Which of 9 crystals of three elements has an effective hole mass of 0.37 mₑ, within 0.09 mₑ? To find out, we calculate the effective hole mass with revPBE+D3(BJ) in SIESTA 5.4.2 for one candidate after another.

The minimum direct gap of each candidate is known from earlier calculations and is listed below.

```json
[
  {"candidate": "Ga3InSe4 (P3m1)", "minimum direct gap (eV)": 0.563},
  {"candidate": "ZnPb3O4 (P4mm)", "minimum direct gap (eV)": 1.749},
  {"candidate": "ZnGeN2 (Pna2_1)", "minimum direct gap (eV)": 1.963},
  {"candidate": "ZnSiN2 (Pna2_1)", "minimum direct gap (eV)": 3.974},
  {"candidate": "ZnAu2O4 (I4_1/amd)", "minimum direct gap (eV)": 1.117},
  {"candidate": "Mg2ZnO3 (P-3m1)", "minimum direct gap (eV)": 3.361},
  {"candidate": "K2Na3F5 (R-3m)", "minimum direct gap (eV)": 6.280},
  {"candidate": "ZnSiN2 (R3m)", "minimum direct gap (eV)": 0.836},
  {"candidate": "GaInP2 (R3m)", "minimum direct gap (eV)": 0.889}
]
```

The choice is guided by what earlier results show for crystals of three elements: where the minimum direct gap is larger, the effective hole mass is mostly larger as well. Starting with ZnPb3O4, we obtain 2.39 mₑ. Since the result exceeds the target, the next choice is Ga3InSe4, whose minimum direct gap of 0.563 eV is smaller. It yields 0.17 mₑ. Drawing a straight line through the last two results, we expect the target near a minimum direct gap of 0.670 eV. ZnSiN2 (R3m), with 0.836 eV, is the nearest remaining candidate and gives 0.62 mₑ. The search ends here without a match. Judging by the results so far and the rule that guided the search, the crystal we are looking for should have a minimum direct gap between 0.563 eV and 0.836 eV, but none of the candidates not yet computed falls in that range. The closest result came from Ga3InSe4, at 0.17 mₑ.